Search for a target volume per atom among crystals of space group R3m

The question considered is which of 10 crystals of space group R3m reaches a volume per atom of 38.01 Å³, with a tolerance of 0.40 Å³. The volume per atom is computed candidate by candidate, with optB88-vdW in CP2K 2026.2.

The mean atomic mass, known for all candidates, is given in the table below.

```json
[
  {"candidate": "HfNbSiC", "mean atomic mass (u)": 77.87},
  {"candidate": "Mg2Cd2TeS3", "mean atomic mass (u)": 62.15},
  {"candidate": "ScZnAsSe", "mean atomic mass (u)": 66.06},
  {"candidate": "Al4Sb2PN", "mean atomic mass (u)": 49.55},
  {"candidate": "CuSbSe2", "mean atomic mass (u)": 85.81},
  {"candidate": "MgZnSe2", "mean atomic mass (u)": 61.91},
  {"candidate": "AlGa3Sb3P", "mean atomic mass (u)": 79.05},
  {"candidate": "SiPb3", "mean atomic mass (u)": 162.42},
  {"candidate": "CuSbTe2", "mean atomic mass (u)": 110.13},
  {"candidate": "CuSbS2", "mean atomic mass (u)": 62.36}
]
```

The choice of candidate is guided by earlier results for crystals of space group R3m: where the mean atomic mass is higher, the volume per atom is mostly larger as well.

1. The first calculation, for CuSbS2, yields 23.02 Å³.
2. This result is too low. A crystal with a higher mean atomic mass is therefore next. This is SiPb3, with a mean atomic mass of 162.42 u. It gives 38.07 Å³.

The search therefore ends with this crystal, having required two runs in total.